Adjustment of biaxial strain in the (0001) plane to reach the required mean nearest-neighbour distance of In2SbP (R-3m)

The task is to determine the biaxial strain in the (0001) plane that brings the mean nearest-neighbour distance of In2SbP (R-3m) to 2.8180 Å within 0.0020 Å. All runs use PBEsol in GPAW 26.7.0. Runs are available only at the following settings: 0, +1, +2 and +3 %.

The search starts at 0 %, which gives 2.8039 Å. Stretching a crystal usually moves its atoms apart. With the value too low, this points to +1 % as the next setting. Result: 2.8134 Å. The result moved toward the target but did not reach it, so the search continues to +3 %, which gives 2.8326 Å. With the target between the results at +1 % and +3 %, the intermediate setting +2 % is run next and gives 2.8232 Å. The results for the adjacent settings +1 % and +2 % enclose 2.8180 Å, yet each lies outside the tolerance. The closest result belongs to +1 % and amounts to 2.8134 Å. Joining the two results by a straight line gives an estimate of about +1.5 % for the target.